At which pressure does the Fermi velocity of HgPbSeS (Pmm2) come to 7.4 ×10⁵ m/s, within a tolerance of 0.1 ×10⁵ m/s? Calculations with PBEsol, carried out in VASP, are used to answer this. Runs were possible at 0, 1.5, 3, 4.5 and 6 GPa only, and the discussion below is confined to these settings.

At 0 GPa, the initial calculation yields a value of 6.4 ×10⁵ m/s. An extreme setting was chosen for the first run, and the result falls short of the target. Consequently the search is confined to one side of the range. The next run, at 1.5 GPa, returns 7.5 ×10⁵ m/s. This is sufficiently close to the target value of 7.4 ×10⁵ m/s, and the search ends here. Between the runs, interpolation gives about 1.36 GPa as the setting at which the value would be exactly 7.4 ×10⁵ m/s.